Using PBEsol in GPAW, we calculate the work function of 13 films with (111) faces that contain tin one by one until one comes within 0.1 eV of 3.7 eV.

Here is the mean nearest-neighbour distance of each candidate, taken from earlier calculations.

| candidate | crystal structure | film | mean nearest-neighbour distance (Å) |
|---|---|---|---|
| Mg4Ge3Sn2(111) | – | 11 Å, Sn at the surface | 2.79 |
| AgSn(111) | – | 10 Å, Sn at the surface | 2.90 |
| In4Au3Sn2(111) | – | 11 Å, Sn at the surface | 2.83 |
| Nb9Au2Sn(111) | – | 7 Å, Au at the surface | 2.85 |
| Sc3Sn(111) | Cu3Au type | 7.7 Å | 3.12 |
| Pd3Sn(111) | Cu3Au type | 9.2 Å | 2.77 |
| Ag2Sn(111) | – | 8 Å, Ag at the surface | 2.86 |
| Sn(111) | fcc | 8.2 Å | 3.16 |
| In3Pt2Sn(111) | – | 15 Å, Sn at the surface | 2.75 |
| Sr2Sn3Bi3(111) | – | 12 Å, Sn at the surface | 3.30 |
| Al6AgSn(111) | – | 9 Å, Sn at the surface | 2.84 |
| Nb3Sn(111) | Cu3Au type | 4.8 Å | 2.75 |
| SnSb2(111) | – | 8 Å, Sb at the surface | 3.30 |

Among films with (111) faces that contain tin, a larger mean nearest-neighbour distance has mostly gone together with a smaller work function in earlier results, which helps guide the choice here.

Our first calculation is for AgSn(111). The result is 4.0 eV. To bring the value down, we choose a crystal with a larger mean nearest-neighbour distance, namely Sc3Sn(111) (3.12 Å). The result is 3.7 eV. So this crystal matches within the tolerance, and the search stops here.